At which biaxial strain in its plane does the film height of ZrPtSe2S2 (single layer) reach 3.32 Å, within 0.01 Å? This question is answered by calculations with LDA in SIESTA 5.4.2. Each run must use one of the following settings: -0.75, 0, +0.75 and +1.5 %.

The run at +1.5 % serves as a starting point and gives 3.23 Å.
An extreme setting was tried first. Its result falls short of the target, which leaves settings on one side only. Next: +0.75 %, with 3.26 Å.
From the last two runs, a linear estimate gives about −0.75 %. The next run is made at −0.75 %, the setting closest to it, with the result 3.32 Å.
With this value the target of 3.32 Å is met within the tolerance, and the search is finished.

For reference, the following table summarises every run in the sequence in which it was performed.

| strain (%) | height (Å) |
|---|---|
| 1.5 | 3.23 |
| 0.75 | 3.26 |
| −0.75 | 3.32 |